Among 12 films that contain carbon, one with an ionisation energy of 5.96 eV (tolerance 0.10 eV) is sought. Candidates are calculated one after the other with PBE0@PBE in GPAW. Structural relaxation had been done separately, with r2SCAN, prior to the calculations reported here.

Earlier calculations provide the band gap for every candidate, as summarised below.

| candidate | crystal structure | film | band gap (eV) |
|---|---|---|---|
| Ba2Li2CS(11-20) | P-6m2 | 8.3 Å | 1.00 |
| CaCN2(11-20) | R-3m | 5.6 Å | 4.19 |
| CaC2(010) | C2/c | 8.2 Å | 4.27 |
| SnC(110) | zinc blende | 8.9 Å, H-capped | 3.17 |
| Li2CN2(100) | I4/mmm | 5.5 Å | 5.05 |
| Rb2CO3(10-11) | P6_3/mcm | 6.1 Å | 4.48 |
| Cs2PtC2(11-20) | P-3m1 | 8.6 Å | 2.07 |
| ZrSiC2(10-10) | P6_3mc | 8.5 Å | 1.36 |
| BaMgC2O6(11-20) | R-3m | 7.5 Å | 6.50 |
| HfSiC2(11-20) | R3m | 6.6 Å | 2.27 |
| CsCSN(100) | Pnma | 11.9 Å | 5.87 |
| CaCd2C3N6(010) | C2/m | 16.0 Å | 4.42 |

Among films that contain carbon, a larger band gap has mostly gone together with a higher ionisation energy in earlier results. The search uses this as a guide.

1. The first candidate is SnC(110), and its ionisation energy comes out as 5.30 eV.
2. That is below the target, so we choose CaCN2(11-20), whose band gap of 4.19 eV is larger. It gives 5.22 eV.
3. Against expectation, the result for CaCN2(11-20) is further off. The band gap is only a rough guide, and the search proceeds. Since the value is too low, the next candidate is Li2CN2(100), with a larger band gap of 5.05 eV. Its result is 6.02 eV.

Since this is within the tolerance of the target, no further crystals need to be examined.